## Density screening of crystals that contain sulfur against a target value

This section searches 9 crystals that contain sulfur for one with a density of 5.23 g/cm³ within 0.10 g/cm³. Each candidate's density is calculated in turn with BLYP+D3(BJ), using GPAW. The search is guided by the mean atomic mass, which is already known for all candidates:

```
candidate  structure  mean atomic mass (u)
HfS2       CdI2 type                 80.87
TiS2       CdI2 type                 37.33
TaS2        P6_3/mmc                 81.69
PtS2       CdI2 type                 86.40
ZrS        rock salt                 61.64
TaS2       CdI2 type                 81.69
MnS        rock salt                 43.50
SnS2       CdI2 type                 60.94
ZnS         wurtzite                 48.72
```

In earlier work on crystals that contain sulfur, those with a higher mean atomic mass were mostly found to have a higher density. Candidates are picked with this in mind. MnS is taken first, and its density is 4.57 g/cm³. This is too low, so a crystal with a higher mean atomic mass comes next: SnS2, whose mean atomic mass is 60.94 u. It gives 4.58 g/cm³. Since the result is below the target, HfS2 is chosen next for its higher mean atomic mass of 80.87 u. Its result is 6.33 g/cm³. This is too high, so a crystal with a lower mean atomic mass comes next: ZrS, whose mean atomic mass is 61.64 u. It gives 5.93 g/cm³. On the basis of the search rule and the values obtained, the required mean atomic mass lies between 60.94 u and 61.64 u. None of the candidates not yet calculated has a mean atomic mass in this interval, and the search therefore stops here. The nearest value obtained was 4.58 g/cm³, for SnS2.